Of 13 crystals of space group I4/mmm that contain oxygen, one is sought whose minimum direct gap comes to 1.82 eV, within 0.09 eV. Each candidate is calculated in turn with PBE in CP2K.

The table gives the volume per atom of the candidates, known from earlier calculations.

| candidate | volume per atom (Å³) |
|---|---|
| Li2Ta2PbO7 | 12.19 |
| Sr2ZrO4 | 15.90 |
| Ce2ZrO6 | 12.82 |
| Ba4Sb2O | 37.92 |
| SrLi2Ta2O7 | 12.09 |
| Na2HgO2 | 16.15 |
| Lu2MgO4 | 11.90 |
| Sr2HfO4 | 15.49 |
| MgSc2O4 | 11.23 |
| Sr2SnO4 | 15.68 |
| Ta2PbAs2O9 | 12.73 |
| Ca4Sb2O | 26.18 |
| KCuO | 20.58 |

Among crystals of space group I4/mmm that contain oxygen, a larger volume per atom has mostly gone with a smaller minimum direct gap in earlier results, and the search uses this as a guide.

For the first candidate, Sr2ZrO4, the minimum direct gap comes out as 3.37 eV. To lower the result, a crystal with a larger volume per atom is taken: KCuO (20.58 Å³). Its result is 1.43 eV. The result is too low. A crystal with a smaller volume per atom follows, Na2HgO2 at 16.15 Å³, and gives 1.83 eV. Its result meets the target of 1.82 eV within the tolerance, and the search among the crystals ends.